The aim here is to find the strain along [110] under uniaxial stress at which W (Pm-3n) has a volume per atom of 15.975 Å³, give or take 0.004 Å³, using calculations with PBEsol in VASP 6.6.1. The choice is limited, as the calculations can be carried out only at -1.5, -1, -0.5 and 0 %.

Starting at −1 %, we obtain 15.917 Å³. So far the value is too low. Since stretching a crystal usually gives it more volume, the next setting to try is 0 %, which gives 15.972 Å³. Close enough to the target of 15.975 Å³, that result ends the search.